Using VASP and PBE, we look for the strain along [010] under uniaxial stress at which the calculated band gap of Si2GeSnO8 (P2/m) equals 2.053 eV, allowing a deviation of 0.010 eV. You are limited to the settings 0, +1, +2 and +3 %, and no runs can be made at values in between.

At 0 %, where we start, the calculation gives 2.122 eV. Since the first run already sat at an end of the range and came out too high, the search can only move the other way. +2 % gives 1.987 eV. A linear estimate from the last two runs puts the target at roughly +1.0 %. The nearest setting available is +1 %, which gives 2.054 eV. The result is within the accepted tolerance, so we can stop.